Among 9 crystals that contain oxygen, I looked for one with a band gap of 5.33 eV, within 0.10 eV, calculating the band gap with PBEsol0 in the unnamed code for one candidate at a time.

From earlier calculations, the volume per atom of every candidate is already known. The values are as follows.

```
candidate,structure,volume per atom (Å³)
HfZnO3,R-3,11.286
BiFeO3,R3c,12.113
ZnSnO3,R-3,11.095
HfPb3O8,Immm,13.179
HfO2,rutile,12.330
HfZn2SnO6,R3,11.198
HfPbO4,I4_1md,12.895
Hf3PbO8,Immm,12.616
HfO2,Pca2_1,10.882
```

In earlier results for crystals that contain oxygen, the volumes per atom and band gaps mostly move in opposite directions, a larger volume per atom going with a smaller band gap. I used this when choosing among the candidates.

The first calculation, for HfZnO3, gave 6.53 eV.

As the value was too high, I moved to HfO2 (rutile), whose volume per atom of 12.330 Å³ is larger. It gave 6.39 eV.

Since this exceeds the target, I turned to a crystal with a larger volume per atom, namely HfPb3O8 (13.179 Å³), and obtained 2.28 eV.

A linear estimate from the last two results gives a volume per atom of about 12.549 Å³. The closest remaining candidate is Hf3PbO8, with 12.616 Å³, which gave 3.94 eV.

I regret that the search ended without finding a crystal that meets the requirement. By the rule that guided it and by the results obtained, the volume per atom of the wanted crystal should fall between 12.330 Å³ and 12.616 Å³. No untried candidate lies in that interval. Of all the crystals computed, HfO2 (rutile) came closest, with 6.39 eV.